# Choosing from crystals that contain silicon by minimum direct gap

Among 10 crystals that contain silicon, the aim is one with a minimum direct gap of 1.14 eV, within 0.10 eV. Candidates are calculated one after another with vdW-DF2 in SIESTA 5.4.2. Before these calculations, the structures were relaxed with PBEsol, a different method.

For every candidate, the mean atomic mass is known in advance:

```
candidate         mean atomic mass (u)
Si3Pb3N8 (P-6)                    58.4
SiGe2SnO8 (C2/m)                  35.0
Si7Sn (Cm)                        39.4
SnSiO4 (I4_1md)                   35.1
TiSi3C4 (P3m1)                    22.5
Si6Ge7Sn (R3)                     56.8
ZrSiGe2O8 (C2/m)                  32.7
SiO2 (rutile)                     20.0
SiSn3O8 (R-3)                     42.7
Si2SnO6 (C222)                    30.1
```

The choice of candidates rests on earlier results for crystals that contain silicon: those with a higher mean atomic mass mostly have a smaller minimum direct gap.

I started with TiSi3C4. Its minimum direct gap comes out as 1.38 eV. The result is above the target, so I took Si2SnO6, with a higher mean atomic mass of 30.1 u. It gives 3.21 eV. Against the rule of thumb, Si2SnO6 moved the value away from the target. The mean atomic mass evidently does not decide alone. I continued from there. Since the value is too high, the next choice is SiSn3O8, whose mean atomic mass is higher at 42.7 u. The result is 1.25 eV. Since the value is too high, the next choice is Si6Ge7Sn, whose mean atomic mass is higher at 56.8 u. The result is 1.19 eV. So this crystal is the one that was wanted, and no further candidates need to be checked.